Among 10 crystals of three elements, one with an elastic constant C13 of 166.9 GPa (tolerance 5.0 GPa) is sought. Each candidate is calculated in turn at the PBEsol level in the unnamed code. Values of volume per atom for each candidate, from earlier calculations, are listed below.

```
candidate  structure  volume per atom (Å³)
CdRe3Ge2      P6/mmm                  17.7
ZrNbSi          P3m1                  18.8
YGaN2         P4/mmm                  12.4
ZrNb3N4        P-6m2                  10.7
Ni3SeO6           R3                   9.6
ThK2F6         P-62m                  15.7
PtRhRu2         P4mm                  13.8
Ta3P2C           R32                  14.2
Al6As5P         P3m1                  22.4
Ti2InB      P6_3/mmc                  15.8
```

Among crystals of three elements, a larger volume per atom has mostly been found together with a lower elastic constant C13 in earlier results. This trend is used to select candidates.

Starting with PtRhRu2, the result is 217.0 GPa. Above target. Next is CdRe3Ge2, with a larger volume per atom (17.7 Å³). Result: 107.0 GPa. The linear estimate is a volume per atom of about 15.6 Å³. Among the candidates not yet calculated, ThK2F6 is closest with 15.7 Å³. It gives 22.6 GPa. Contrary to expectation, ThK2F6 lies further from the target. Factors other than the volume per atom evidently matter, and the search goes on. Since the value is below the target, Ta3P2C is chosen next for its smaller volume per atom of 14.2 Å³. It yields 170.3 GPa. The crystal therefore matches the target, and no further candidates are needed.